### Finding the biaxial strain in the (001) plane that gives Li3AsO4 (Pnma) the wanted strain normal to the plane

Goal: find the biaxial strain in the (001) plane at which Li3AsO4 (Pnma) has a strain normal to the plane of -0.7 %, give or take 0.2 %. Method: SevenNet-0+D3(BJ) in SevenNet 0.13.0. Calculations were possible at -1.5, -0.75, +0.75 and +1.5 %, and at no other settings.

Run 1 at -1.5 % comes out at 1.5 %.

The value so far is too high. Since a crystal that is stretched in a plane usually gets thinner across it, the next run goes to +0.75 %, which gives -0.8 %.

That meets the target of -0.7 % within the tolerance. The search is finished.